Young's modulus across crystals that contain selenium: a screening study

One candidate at a time, the Young's modulus of 9 crystals that contain selenium is calculated with Stillinger-Weber in LAMMPS 22 Jul 2025 until one lies within 1.00 GPa of 57.77 GPa.

For each candidate, the mean nearest-neighbour distance is already known from earlier calculations:

```
candidate            mean nearest-neighbour distance (Å)
ZnHg3Te2Se2 (Cm)                                    2.61
Cd3Hg2SeS4 (R3m)                                    2.54
ZnCd3Te3Se (R3m)                                    2.62
Zn4Cd4SeS7 (P3m1)                                   2.42
Hg6TeSe3S2 (Pm)                                     2.59
Cd3HgSe3S (R3m)                                     2.57
ZnHg2SeS2 (P1)                                      2.44
Zn3CdTeSe2S (Cmm2)                                  2.46
ZnCd2HgSe2S2 (P3m1)                                 2.49
```

Guiding the choice is a trend seen in earlier results for crystals that contain selenium, where a larger mean nearest-neighbour distance mostly goes with a lower Young's modulus. For Zn3CdTeSe2S, the first candidate, the Young's modulus comes out as 85.54 GPa. With the result too high, Cd3HgSe3S is chosen for its larger mean nearest-neighbour distance of 2.57 Å. It yields 75.68 GPa. Too high. Next comes ZnCd3Te3Se, whose mean nearest-neighbour distance is larger, at 2.62 Å, and its result is 57.56 GPa. Its value matches the target of 57.77 GPa within the tolerance, so the search ends here.